Target: a density of 6.655 g/cm³ for CsHgF3 (cubic perovskite), within 0.010 g/cm³, reached by adjusting the biaxial strain in the (001) plane. Each run is a PBEsol calculation in VASP. Runs are restricted to the settings -1.2, 0, +1.2 and +2.4 %.

The search begins at 0 %, which gives 6.754 g/cm³.
So far the result is too high. It is known that stretching a crystal usually lowers its density. The next setting was therefore +2.4 %, which gave 6.557 g/cm³.
A straight line through the two latest results meets the target at about +1.2 %. The setting +1.2 % is taken as nearest and gives 6.656 g/cm³.
This result lies within the tolerance, so no further runs are needed. Total: three runs.